Finding a target mean nearest-neighbour distance for NaSbTe2 (R-3m) by varying the share of Te replaced by Se

Here we search for the share of Te replaced by Se that gives NaSbTe2 (R-3m) a mean nearest-neighbour distance of 2.9671 Å, with a tolerance of 0.0090 Å, by running MACE-MPA-0+D3(BJ) calculations in MACE 0.3.16. Runs are available at 0, 25, 50, 75 and 100 % and at no other settings.

The first run, at 0 %, gives 3.0875 Å.

The value from the first run, made at the end of the range, is too high. The remaining settings all lie on one side, so 50 % comes next. It yields 2.9686 Å.

This result is close enough to the target, so the search stops after two runs.